Search among crystals of space group Pm-3m for a given density

Which of 10 crystals of space group Pm-3m has a density of 11.4 g/cm³, within 0.4 g/cm³? Runs with LDA in VASP 6.6.1 test one candidate at a time.

The candidates, with their known mean atomic mass:

```
candidate  mean atomic mass (u)
Ca3SbN                       51
Hf4CN3                       96
Y3AlN                        62
LaCo3B                       65
YIn3N4                       61
K3ClO                        34
Li3ClO                       14
GaHg3N                      137
Na3ClO                       24
YGa3N4                       44
```

Guide for the search: in earlier results for crystals of space group Pm-3m, the density is mostly higher where the mean atomic mass is higher. The first candidate, Y3AlN, gives 5.0 g/cm³. Too low. So the next candidate has a higher mean atomic mass. This is GaHg3N, at 137 u. Result: 11.3 g/cm³. This crystal meets the target. The search is complete.